The minimum direct gap of 14 crystals that contain carbon is calculated one by one with r2SCAN in GPAW 26.7.0 until one comes to 0.73 eV within 0.09 eV. Before these calculations, all structures had been relaxed with PBE.

The mean atomic mass is already known for each candidate:

```
candidate	mean atomic mass (u)
GeTe4C (C2)	99
BaB2C6 (Amm2)	26
SiC (R-3m)	20
ZrSi5C6 (P3m1)	25
BaCd2TeC (P3m1)	100
LiBC (P6_3/mmc)	10
Si5SnC6 (P31m)	28
Rb2PdC2 (P-3m1)	60
HfSiC2 (P3m1)	58
Si5SnC6 (P3m1)	28
SnC (wurtzite)	65
VGaC2 (R3m)	36
Si2SnCO8 (P3)	26
Cs2PtC2 (P-3m1)	97
```

In earlier results for crystals that contain carbon, those whose mean atomic mass is higher mostly have a smaller minimum direct gap. The selection follows this rule, restricted to crystals that contain carbon.

A first calculation for Si2SnCO8 yields 3.28 eV. Too high: the search moves to a higher mean atomic mass, choosing BaCd2TeC (100 u). The result is 0.23 eV. The last two results, joined by a straight line, point to a mean atomic mass of about 88 u. Of the remaining crystals, Cs2PtC2 (97 u) is nearest, with 1.43 eV. Above target, so a higher mean atomic mass is needed. GeTe4C, at 99 u, gives 0.70 eV. The search stops here, since this crystal meets the target. Total: four runs.